## Tuning HgSnPb3S5 (I4mm) to a target density by way of the pressure

Goal: find the pressure at which the density of HgSnPb3S5 (I4mm) reaches 7.95 g/cm³, within 0.02 g/cm³. Calculations with PBEsol in VASP 6.6.1 answer this. Calculations are available at 0, 1, 2 and 4 GPa and at no other settings.

First run at 0 GPa gives 7.50 g/cm³. Pressure raises the density. With the current value too low, that points to 2 GPa, which gives 7.75 g/cm³.

By a straight line through the last two points, the target lies at about 3.6 GPa. The run at 4 GPa, the closest setting available, gives 7.96 g/cm³. Target reached within the tolerance after three runs, so no further runs are needed.